## Looking among crystals of space group R-3m for one with the wanted maximum zone-centre phonon frequency without LO shift

The task is to pick out, from 15 crystals of space group R-3m, a crystal whose maximum zone-centre phonon frequency without LO shift is 714.27 cm⁻¹ within 50.00 cm⁻¹. Each candidate is calculated in turn with PBEsol, using VASP. The table below lists the mean nearest-neighbour distance for each candidate, taken from earlier calculations.

| candidate | mean nearest-neighbour distance (Å) |
|---|---|
| ZrTiN2 | 2.1706 |
| Sb4C3 | 2.2538 |
| Sr2HN | 2.6268 |
| Li | 3.0372 |
| NaAs3 | 2.4437 |
| HfZnN2 | 2.2012 |
| CaPbS2 | 2.8638 |
| CaCN2 | 1.5375 |
| SrCaF4 | 2.3777 |
| Zn2Al3InO8 | 1.9478 |
| Rb2CdSe2O6 | 1.9974 |
| K2MgC2O6 | 1.6284 |
| GeSb2Se4 | 2.7544 |
| KCd4P3 | 2.6759 |
| Ba2AuClO2 | 2.3910 |

For crystals of space group R-3m, earlier results suggest that the mean nearest-neighbour distance and the maximum zone-centre phonon frequency without LO shift mostly move in opposite directions: a larger mean nearest-neighbour distance tends to mean a lower maximum zone-centre phonon frequency without LO shift. I chose the candidates with this in mind.

1. The first calculation, for CaPbS2, gave 251.11 cm⁻¹.
2. The result lies below the target. The next candidate was NaAs3, with a smaller mean nearest-neighbour distance of 2.4437 Å, and it gave 342.09 cm⁻¹.
3. The value is too low, so the next choice was ZrTiN2, whose mean nearest-neighbour distance is smaller at 2.1706 Å. It came out at 551.97 cm⁻¹.
4. A linear estimate from the last two results points to a mean nearest-neighbour distance of about 1.9594 Å. I took Zn2Al3InO8, the nearest of those left with 1.9478 Å, and got 691.26 cm⁻¹.

That matches the target of 714.27 cm⁻¹ within the tolerance, so this is the crystal I was looking for. It took four runs to find it.